**Computational screening of crystals of three elements by minimum direct gap**

Which of 14 crystals of three elements has a minimum direct gap of 3.7 eV, within 0.2 eV? We calculate minimum direct gap for one candidate at a time, at the LAK level with VASP. Geometry relaxation had been carried out with PBEsol before these calculations.

For every candidate, mean atomic mass is known in advance:

| candidate | structure | mean atomic mass (u) |
|---|---|---|
| Mn2SeS | P-6m2 | 55.2 |
| Al3As2N | Imm2 | 40.8 |
| ScTaO4 | P2/c | 48.3 |
| AlIn3N4 | Pm-3m | 53.4 |
| LiAgF2 | R-3m | 38.2 |
| YScN2 | P4/mmm | 40.5 |
| Na2PS3 | C2/m | 28.9 |
| Ru4Si3Sn | R3 | 75.9 |
| SrTiO3 | I4/mcm | 36.7 |
| ZrGeO4 | I4_1/a | 38.0 |
| TiSi2O6 | C2 | 22.2 |
| MgZn3O4 | P3m1 | 35.6 |
| Mg3CdF8 | C2/m | 28.1 |
| MgZn2S3 | Pmn2_1 | 41.9 |

Within crystals of three elements, previous results link a higher mean atomic mass mostly to a smaller minimum direct gap. The next candidate is chosen with this in mind. Starting with Mg3CdF8 yields 6.1 eV. A higher mean atomic mass is needed, and MgZn2S3 (41.9 u) is calculated next, returning 3.5 eV. Matching the target of 3.7 eV, this crystal is the one sought, found after two runs.